Density of states near the Fermi level of crystals that contain iron: search for a target value

The aim was to find which of 15 crystals that contain iron had a density of states near the Fermi level of 1.261 states/eV per atom, within 0.030 states/eV per atom. The density of states near the Fermi level was calculated for one candidate at a time with PBE in SIESTA.

Earlier calculations had already given the mean nearest-neighbour distance of every candidate. These values are listed below.

| candidate | structure | mean nearest-neighbour distance (Å) |
|---|---|---|
| FeReS4 | P2/m | 2.27 |
| Fe3NiC4 | Cm | 1.75 |
| Fe2NiMo2Si4 | P3m1 | 2.36 |
| FeNiAuPt | Pmmm | 2.67 |
| FeCoNi2 | P4mm | 2.48 |
| Fe4NiPd2Pt | C2/m | 2.62 |
| YFeCu | Imma | 2.70 |
| FePt5 | P-3m1 | 2.71 |
| LiFePt2 | P4/mmm | 2.63 |
| Fe3Pd2Pt | P4/mmm | 2.69 |
| FeCu2H6 | Fm-3m | 1.70 |
| LaFe2P2 | I4/mmm | 2.40 |
| FeNiB | Ima2 | 2.14 |
| FeAgSO | R3m | 2.26 |
| FePd3 | C2/m | 2.69 |

The candidates were ordered using earlier results for crystals that contain iron: in those, a larger mean nearest-neighbour distance mostly meant a higher density of states near the Fermi level.

FeCu2H6 came first and gave a density of states near the Fermi level of 0.473 states/eV per atom. The value was below the target. A larger mean nearest-neighbour distance was needed, and FePt5, at 2.71 Å, gave 1.245 states/eV per atom. The crystal sought had been found, after two runs.